For In2Au (antifluorite), we search for the pressure that gives a Grüneisen parameter of 1.93, within 0.01. Each run uses PBEsol in VASP 6.6.1. We can run the calculations only at 0, 1, 2, 3 and 4 GPa.

Our first run uses 1 GPa and returns 2.01. The value is too high. With only one run we cannot tell the direction, so a second run at 0 GPa follows and gives 2.04.

Fitting a straight line to the last two runs puts the target near 3.7 GPa. We take 4 GPa, the closest setting, which yields 1.93. This meets the target of 1.93 within the tolerance, which ends the search after three runs.